For Si2SnC3 (P3m1), we looked for the biaxial strain in the (10-10) plane at which the volume per atom was 12.200 Å³, give or take 0.030 Å³. We ran MACE-MPA-0 in MACE at one setting after another. We restricted ourselves to -1.2, 0, +1.2 and +2.4 %, because no calculations could be carried out at any other setting.

At 0 %, the first calculation gave 12.419 Å³.
We were too high at this stage. Since stretching a crystal usually gives it more volume, we moved to -1.2 %, on the side that should correct this. That run gave 12.211 Å³.
This met the target of 12.200 Å³ within the tolerance, so we stopped.